The following question is considered: at which biaxial strain in the (100) plane is a volume per atom of 22.80 Å³ obtained for Zn3CdSe2S2 (Cmm2), within 0.03 Å³? It is answered by calculations with Stillinger-Weber in LAMMPS. The settings open to calculation are restricted to 0, +0.8, +1.6 and +2.4 %.

At 0 %, the first run yields 22.56 Å³. Because the current result is too low and stretching a crystal usually gives it more volume, the search proceeds to +1.6 %. The value found there is 23.01 Å³. From a straight line through the two most recent results, the target is expected at about +0.85 %. At +0.8 %, the closest setting available, 22.79 Å³ is obtained. With this result the target of 22.80 Å³ is reached within the tolerance, and the search is ended.

For reference, the runs are summarised below in the sequence in which they were made.

```
strain (%)  volume per atom (Å³)
0                          22.56
1.6                        23.01
0.8                        22.79
```